## Adjusting pressure to reach a chosen lattice parameter a in Al2Co (Cmmm)

This search varies the pressure for Al2Co (Cmmm). The target lattice parameter a is 4.030 Å, within 0.006 Å. Each run is a calculation with r2SCAN in VASP. Only the settings 0, 5, 10 and 15 GPa can be computed.

First run at 0 GPa. Result: 4.150 Å. Result so far: too high. From physics, pressure usually shortens the lattice parameters. The search therefore continues with 10 GPa, which gives 4.065 Å.

The last two runs define a straight line. It meets the target near 14.1 GPa. The closest setting is 15 GPa, which gives 4.031 Å. This lies within the tolerance. The search is complete after three runs.